We want to find which of 13 films that contain magnesium has a surface energy of 1.132 J/m², within 0.060 J/m². We calculate the surface energy for one candidate at a time with r2SCAN in the unnamed code. Earlier calculations supply the mean nearest-neighbour distance for all candidates, and I list them here.

```
candidate,crystal structure,film,mean nearest-neighbour distance (Å)
MgAl(10-10),R-3m,8.8 Å,2.85
MgTe(001),rock salt,17.9 Å,2.90
MgNb2S4(001),Pnnm,8.4 Å,2.43
MgZn2CdO4(010),Amm2,8.0 Å,1.83
Mg3N2(10-10),P6_3/mmc,9.0 Å,2.04
Mg3Zn2O5(010),Immm,6.4 Å,2.10
MgTaNbO6(100),P-42_1m,9.5 Å,1.91
Mg4SiGe(101),P4/mmm,14.5 Å,2.72
Mg2Zn4Te3S3(010),Cm,12.4 Å,2.40
Mg2SnO4(100),Pbam,5.2 Å,1.95
MgNi2Sn(110),Heusler,10.8 Å,2.58
Mg2ZnHgO4(010),Amm2,15.9 Å,1.97
MgZn3O4(11-20),R3m,6.4 Å,1.90
```

To choose the next candidate, I rely on earlier results for films that contain magnesium: those with a larger mean nearest-neighbour distance mostly have a lower surface energy.

We begin the search with MgAl(10-10). Its surface energy comes out as 0.774 J/m².

Since the last value is too low, the next candidate is MgNi2Sn(110), with a smaller mean nearest-neighbour distance of 2.58 Å. We obtain 1.115 J/m².

That is close enough to 1.132 J/m², and the search ends with this crystal.